The question is at which pressure the maximum zone-centre phonon frequency without LO shift of InN (rock salt) reaches 309 cm⁻¹, within 3 cm⁻¹. I answered it with PBEsol calculations in VASP 6.6.1. You can't pick an arbitrary value here. Runs are possible only at 0, 3, 6 and 12 GPa.

Starting at 0 GPa, the run gives 277 cm⁻¹.

Since the opening run sat at an extreme of the available settings and fell short, there is only one direction left to go. The next choice is therefore 6 GPa, which gives 308 cm⁻¹. That is within the tolerance, so the search stops here.